# The strain along [001] under uniaxial stress at which In2Te5 (I4/m) reaches the volume per atom I was after

Using PBEsol in VASP 6.6.1, I looked for the strain along [001] under uniaxial stress at which the volume per atom of In2Te5 (I4/m) equals 33.38 Å³ to within 0.03 Å³. The settings available to me were limited to 0, +0.75, +1.5 and +2.25 %.

My first run, at 0 %, gives 33.21 Å³. So far the value was too low. It is well established that stretching a crystal usually gives it more volume, so the next setting to try was +0.75 %, and it gave 33.38 Å³. Since this is within the tolerance, there was no need for another run.